We seek the pressure at which BiSbTe3 (P3m1) has a lattice parameter a of 4.32 Å, to within 0.01 Å, and we use rev-vdW-DF2 in Quantum ESPRESSO to find it. The setting must come from the list 0, 0.5, 1 and 2 GPa, as these are the only values at which a run is possible.

A first calculation at 1 GPa returns 4.35 Å. So far the value is too high. Given that pressure usually shortens the lattice parameters, the search turns to 2 GPa, where the calculation yields 4.32 Å. This meets the target 4.32 Å within the tolerance and ends the search after two runs.